Our target is a density of 5.783 g/cm³ for VC (rock salt), with a tolerance of 0.010 g/cm³. The setting we vary is the biaxial strain in the (001) plane, and each run uses r2SCAN in VASP. Runs are limited to -1.6, -0.8, 0, +0.8 and +1.6 %, and no other setting can be chosen.

The first run, at -0.8 %, gives 5.929 g/cm³. So far the result is too high, and stretching a crystal usually lowers its density. The search therefore moves to 0 %, on the side that corrects this, and obtains 5.856 g/cm³. Drawing a straight line through the last two results, we expect the target near +0.80 %. We run the closest available setting, +0.8 %, and get 5.785 g/cm³. That is close enough to 5.783 g/cm³ to fall within the tolerance, and the search stops after three runs.

For reference, all of the runs are collected here in the order they were carried out.

| strain (%) | density (g/cm³) |
|---|---|
| -0.8 | 5.929 |
| 0 | 5.856 |
| 0.8 | 5.785 |